Using rigid-ion Morse in LAMMPS 22 Jul 2025, the bulk modulus is calculated for candidates from a set of 9 crystals that contain oxygen, one after another, until one reaches 171.70 GPa within 5.00 GPa.

The following table summarizes the volume per atom of the candidates, as obtained in earlier calculations.

```
candidate             volume per atom (Å³)
Mg4ScAlO7 (P6_3/mmc)                 11.36
SiGe2SnO8 (Pmmm)                      9.78
Zr2TiSiO8 (C2/m)                     11.05
Al2SnO5 (Cmcm)                       10.79
MgSc3ZnAlO8 (R3m)                    11.34
Mg3MnO4 (C2/m)                        9.87
BaCa3Ti4O12 (Im-3m)                  11.75
CaTiAl2O6 (P4/mmm)                    9.99
Si3Sn2O10 (Imm2)                     27.57
```

For crystals that contain oxygen, earlier results show a general trend: where the volume per atom is larger, the bulk modulus is mostly lower. This trend guides the choice. The calculation for CaTiAl2O6, the first candidate, gives 195.64 GPa. Because the last result is too high, the search moves to a crystal with a larger volume per atom, namely BaCa3Ti4O12 (11.75 Å³). The result is 172.87 GPa. That result is within the tolerance, so this is the crystal that was sought.